The task is to find which of 14 crystals that contain aluminium has a formation energy of -3.06 eV/atom, within 0.02 eV/atom. The formation energy is calculated for one candidate at a time with LDA in GPAW 26.7.0.

Values of volume per atom for each candidate, from earlier calculations, are listed below.

| candidate | volume per atom (Å³) |
|---|---|
| HfAlPd2 (Heusler) | 15.6 |
| ZnAl2Te4 (I-4) | 28.8 |
| TaMnAlRu (F-43m) | 13.4 |
| Al2CS (R3m) | 15.0 |
| Al4Ni2AgIr (P4/mmm) | 12.9 |
| Al3SbAsP (Imm2) | 23.4 |
| Al6Co2Ni (P-3m1) | 14.4 |
| Al2GaP3 (I-4m2) | 20.1 |
| Al2CoNi (P4/mmm) | 11.2 |
| Al3BP4 (Cc) | 17.6 |
| AlAuSe2 (P-3m1) | 19.2 |
| TaAlCoRu (P4mm) | 13.3 |
| AlInSbP (P3m1) | 26.3 |
| NbAlO4 (P-4m2) | 9.4 |

Earlier results for crystals that contain aluminium show that those with a larger volume per atom mostly have a higher formation energy. This guides the choice of candidates. The first candidate is Al3SbAsP. Its formation energy comes out as -0.37 eV/atom. Above target. Next is NbAlO4, with a smaller volume per atom (9.4 Å³). Result: -3.07 eV/atom. This meets the target of -3.06 eV/atom, so the search ends with this crystal after two runs.